**Biaxial strain in the (0001) plane as a control parameter for the volume per atom of GaInCu2O4 (P-3m1)**

The question is at which biaxial strain in the (0001) plane the volume per atom of GaInCu2O4 (P-3m1) reaches 13.078 Å³, within 0.050 Å³. We answer it with MACE-MPA-0 calculations in MACE 0.3.16. In this protocol, the allowed settings are fixed to -2.4, -1.2, 0, +1.2 and +2.4 %. Intermediate settings cannot be run.

The starting point is 0 %, with a result of 12.946 Å³. Known from physics: stretching a crystal usually gives it more volume. With the current value too low, the search moves to +2.4 % and obtains 13.413 Å³. The last two runs, joined by a straight line, point to roughly +0.7 %. At +1.2 %, the nearest setting available, the result is 13.178 Å³. The search ends without a match. The settings 0 % and +1.2 % are neighbours, and the target of 13.078 Å³ lies between their results, but neither result is within the tolerance. The closer of the two is +1.2 %, with 13.178 Å³. A straight line between the two results reaches the target at about +0.7 %.